## Worked example: a target effective hole mass among crystals that contain iodine

Exercise: which of 8 crystals that contain iodine has an effective hole mass of 0.269 mₑ, within 0.020 mₑ? The effective hole mass is calculated with WC in SIESTA, one candidate at a time.

Below, band gap for each candidate, taken from earlier calculations.

```
candidate	structure	band gap (eV)
InTl2I3	Cmmm	0.90
Zn2AsI	R3m	0.32
Na3I2Br	P-3m1	3.51
CuAuI2	P3m1	0.51
K3I2Br	P-3m1	3.97
CuAg3I4	P-43m	1.29
TlCdI3	Cmcm	1.96
TlGeI3	Cmcm	1.54
```

For crystals that contain iodine, earlier results show that those with a larger band gap mostly have a larger effective hole mass, so the choice follows band gap.

1. The search begins with Zn2AsI, giving 0.116 mₑ.
2. The result is below the target, so we move to a larger band gap and take InTl2I3, at 0.90 eV. Result: 0.340 mₑ.
3. A straight line through the last two results puts the target at a band gap of about 0.72 eV. Of the crystals left, CuAuI2 comes nearest (0.51 eV), and it gives 0.283 mₑ.

This crystal meets the tolerance and ends the search.